In this part we want to find which of 13 single layers has an effective hole mass of 2.24 mₑ, within 0.05 mₑ. The effective hole mass is calculated for one candidate at a time with r2SCAN in VASP. Before these calculations, the crystal structures had been relaxed with r2SCAN+D3(BJ). From earlier calculations we already know the minimum direct gap for every candidate. These values are shown here:

| candidate | minimum direct gap (eV) |
|---|---|
| GaSe | 2.58 |
| ZrS2 | 2.03 |
| ZrNCl | 2.47 |
| ZrHfSe2S2 | 1.09 |
| W2Se3S | 1.74 |
| Bi2Te2Se | 1.48 |
| Sn3Se4S2 | 1.24 |
| MoSe2 | 1.57 |
| PbO | 3.23 |
| BiSbS3 | 1.63 |
| ZrHf2Se2S4 | 1.31 |
| Sn2SeS3 | 1.52 |
| Bi2Te2S | 1.51 |

To pick candidates, we used a trend from earlier results for single layers. There, a larger minimum direct gap mostly comes with a larger effective hole mass. We started with BiSbS3, which gives 1.41 mₑ. The value is below the target, so we picked ZrNCl, which has a larger minimum direct gap (2.47 eV). Its result is 2.21 mₑ. So the answer is ZrNCl, with a value of 2.21 mₑ. Getting there took two runs.